**Ni3Cu5Pt2 (C2/m): reaching a target uniaxial stress by varying the strain along [100] under uniaxial stress**

Here I looked for the strain along [100] under uniaxial stress that gives Ni3Cu5Pt2 (C2/m) a uniaxial stress of 5.8 GPa, allowing a deviation of 0.6 GPa. All runs used PET-OMat-S in UPET. Keep in mind that we can only run the calculations at -3, -1.5, +1.5 and +3 %, so the answer has to be one of those settings.

At -3 %, the starting point, the result is -6.7 GPa. The current result is too low, and more stretching needs more tensile stress. Putting those two together, the next setting to try was -1.5 %. It gave -3.3 GPa. A straight line through the last two runs reaches the target at about +2.5 %. The nearest setting available is +3 %, which gives 5.9 GPa. That is within the tolerance, so the search stops here.